**A target density among crystals of space group Pmmm**

Among 9 crystals of space group Pmmm, we looked for one with a density of 9.6 g/cm³, allowing 0.2 g/cm³, and evaluated the candidates one by one with PBEsol in VASP. The candidates and their known mean atomic mass are as follows.

```
candidate  mean atomic mass (u)
ScHfB4                       44
CoNiPdPt                    105
MnNi5CuPt                    76
MnCu3                        61
TaNb2WO8                     57
La2Sn5Pb                    135
TiNbGe2                      72
Fe3Co3Ni2                    58
AgPt                        151
```

Among crystals of space group Pmmm, a higher mean atomic mass has mostly gone with a higher density in earlier results, and this guides which candidate to try.

1. A first calculation for AgPt yields a density of 16.0 g/cm³.
2. The value is above the target, and the next candidate therefore has a lower mean atomic mass. For TiNbGe2, with 72 u, the result is 7.4 g/cm³.
3. As this falls short of the target, we moved to MnNi5CuPt, a crystal with a higher mean atomic mass (76 u), which gives 11.1 g/cm³.

Taken together, the results so far and the rule guiding the search place the wanted crystal at a mean atomic mass between 72 u and 76 u, but none of the remaining untried candidates falls in that range. The closest result was that of MnNi5CuPt, at 11.1 g/cm³, so the search ends here after three runs without a match.